# The volume per atom of BeBrCl (Pbam) as a function of strain along [001] under uniaxial stress

The question is this. At which strain along [001] under uniaxial stress does the volume per atom of BeBrCl (Pbam) reach 24.092 Å³, within 0.020 Å³? We answer it with calculations using PBE+D3(BJ) in VASP 6.6.1. Runs can only be made at -3, -2, -1 and 0 %.

Our first run is at 0 %. It yields 24.538 Å³. Here the result is too high. Since stretching a crystal usually gives it more volume, we can tell where to look rather than guess. The next run uses -1 %, and it yields 24.392 Å³. A linear estimate from the last two runs puts the target at about -3.1 %. The closest setting we can use is -3 %, and it gives 24.102 Å³. We are now within the tolerance, and the search is complete.